The question is: what strain along [0001] under uniaxial stress brings the volume per atom of Mg3ZnO4 (R-3m) to 9.74 Å³, to within 0.01 Å³? The calculations use PBE in Quantum ESPRESSO. The available settings are -0.5, 0, +0.5 and +1 %. Values between them cannot be run.

The first run, at 0 %, gives 9.76 Å³.

The next run uses −0.5 % and gives 9.73 Å³. This choice follows from two facts: the value so far is too high, and stretching a crystal usually gives it more volume. This lies within the tolerance around the target, and the search is complete after two runs.